**The biaxial strain in the (0001) plane required for a given volume per atom of La3AgIr8 (R3m)**

This entry determines the biaxial strain in the (0001) plane at which La3AgIr8 (R3m) attains a volume per atom of 18.981 Å³, within a tolerance of 0.020 Å³. The calculations use PET-MAD-S 1.6 and were run in UPET. Calculations can be performed only at the following settings: -0.75, 0, +0.75 and +1.5 %.

The search begins at 0 %, where the value obtained is 18.676 Å³. The next run uses +1.5 % and gives 18.990 Å³. This setting was chosen because the value so far was too low, and stretching a crystal usually gives it more volume. It agrees with the target of 18.981 Å³ within the tolerance, which concludes the search. Exactly 18.981 Å³ would, on interpolation between the runs, correspond to a setting of about +1.457 %.